This search looked for the strain along [100] under uniaxial stress that brought the transverse strain of Al2Ga2As3P (Cm) to 0.20 %, within 0.04 %, using PBEsol calculations in VASP. No runs were possible at settings other than -2, -1, +1 and +2 %.

At +2 %, the first result was −0.41 %. At this point the result was too low. It is known that a crystal that is stretched in one direction usually shrinks across it, so the search moved to −1 %. This gave 0.22 %. The result matched the target of 0.20 % within the tolerance, and no further runs were made.